Finding the pressure at which Sc3GaO6 (R-3) reaches a target lattice parameter a

We want a lattice parameter a of 5.2096 Å for Sc3GaO6 (R-3), within 0.0040 Å. The setting to change is the pressure. All runs are PBE calculations in the unnamed plane-wave code. The available settings are 0, 3, 6 and 12 GPa. Runs at any other setting are not possible.

At 0 GPa, the first run gives 5.2965 Å. So far the result is too high. Because pressure usually shortens the lattice parameters, the next setting is 3 GPa. It gives 5.2704 Å. A straight line through the last two runs reaches the target at about 10.0 GPa. The nearest available setting is 12 GPa. It gives 5.2079 Å. The result at 12 GPa, 5.2079 Å, lies within the tolerance. We stop after three runs.